Which of 12 crystals of two elements has a band gap of 0.502 eV, within 0.100 eV? To find out, we calculate the band gap for one candidate after another with PBE+D3 in ABINIT. The geometries were taken from an earlier relaxation with PBEsol. We already have the mean atomic mass for all candidates, and it is listed here.

| candidate | structure | mean atomic mass (u) |
|---|---|---|
| AlP | wurtzite | 29 |
| RbBr | rock salt | 83 |
| Ba3Sn2 | P4_32_12 | 130 |
| AlN | zinc blende | 20 |
| GeO2 | Ima2 | 35 |
| Te2Se7 | P1 | 90 |
| AlP | zinc blende | 29 |
| Sn3N4 | I-43d | 59 |
| SnO2 | P3_221 | 50 |
| GaN | zinc blende | 42 |
| SnO2 | Imma | 50 |
| CdTe | zinc blende | 120 |

To pick candidates, we rely on what earlier results for crystals of two elements show: those with a higher mean atomic mass mostly have a smaller band gap.

The first candidate is RbBr, and its band gap comes out as 4.370 eV.

The target lies below this value. The next crystal should have a higher mean atomic mass, and Ba3Sn2, at 130 u, is chosen. Its result is 0.445 eV.

That does it: Ba3Sn2 comes out at 0.445 eV, within the tolerance of the target, after two runs altogether.